## Adjustment of pressure to obtain a prescribed lattice parameter a for Zr3Al (Cu3Au type)

This section describes a search for the pressure that brings the lattice parameter a of Zr3Al (Cu3Au type) to 4.2733 Å, with a tolerance of 0.0060 Å. All runs use PET-MAD-S 1.6 in UPET 0.3.1. No setting other than 0, 2, 4, 6 and 8 GPa can be used in a run.

The initial setting is 0 GPa, for which the calculation gives 4.3948 Å. The next setting is 4 GPa, since the value so far is too high and pressure usually shortens the lattice parameters. The run with 4 GPa returns 4.3290 Å. A straight line through the last two runs reaches the target at about 7.4 GPa. The nearest available setting, 8 GPa, is used next and gives 4.2717 Å. This is within the tolerance around the target of 4.2733 Å, and the search is ended after three runs.